Searching crystals of three elements for a target Debye temperature

Among 11 crystals of three elements, we seek one with a Debye temperature of 428.22 K within 20.00 K. The calculations use MACE-MPA-0 as implemented in MACE 0.3.16, one candidate at a time.

The table below lists the known mean atomic mass of each candidate.

| candidate | structure | mean atomic mass (u) |
|---|---|---|
| CsMn2B2 | I4/mmm | 52.9 |
| TaNbN2 | P3m1 | 75.5 |
| TiNbO4 | Pmn2_1 | 34.1 |
| NaNbO3 | R3c | 32.8 |
| CoNiB | Ima2 | 42.8 |
| SnSiO4 | P2_12_12 | 35.1 |
| HfNb3N4 | Pm-3m | 64.2 |
| AgAuBi8 | C222 | 197.7 |
| Ge5Sn2C | P3m1 | 76.6 |
| Ge2TeSe | R3m | 88.0 |
| NbMnC2 | P6_3/mmc | 43.0 |

Previous results on crystals of three elements indicate that the Debye temperature is mostly lower where the mean atomic mass is higher. The search relies on this trend. Our first candidate, TiNbO4, yields 577.25 K. The value lies above the target, so we move to a higher mean atomic mass. HfNb3N4 has 64.2 u and gives 411.26 K. This crystal is therefore the one sought, and the search ends.